This section describes a search among 9 crystals of space group Cm that contain arsenic for a band gap of 0.942 eV (tolerance 0.040 eV). Candidates were calculated sequentially with LDA in VASP. Prior to these calculations, the geometries were optimised with PBEsol.

For all candidates, the mean atomic mass is available beforehand, as listed below.

| candidate | mean atomic mass (u) |
|---|---|
| Al3B2SbAs4 | 52 |
| AlGaIn4As6 | 84 |
| Al2GaIn2As5 | 73 |
| AlGaIn3As5 | 82 |
| Al4SbAs2P | 51 |
| Al6As5P | 47 |
| Nb3AsP2 | 69 |
| Ba4CdSnAs4 | 108 |
| AlIn4As2P3 | 73 |

Previous results for crystals of space group Cm that contain arsenic show a general tendency for the band gap to be smaller when the mean atomic mass is higher, and candidates were chosen with this in mind.

Starting with AlGaIn4As6, the calculated band gap is 0.000 eV.

The value lies below the target. The next candidate, Al6As5P, has a lower mean atomic mass of 47 u and yields 1.341 eV.

A linear estimate from the two most recent results places the target near a mean atomic mass of 58 u. The nearest remaining candidate is Al3B2SbAs4, with 52 u, which yields 0.000 eV.

Joining the last two points by a straight line suggests a mean atomic mass of roughly 48 u. We therefore calculated Al4SbAs2P (51 u), the closest of those left, obtaining 0.815 eV.

Although the rule guiding the search, combined with the results of four runs, indicates that the desired crystal should have a mean atomic mass of between 47 u and 51 u, none of the candidates still to be tried lies in that range, and the search therefore ends here. The value closest to the target of 0.942 eV was 0.815 eV, for Al4SbAs2P.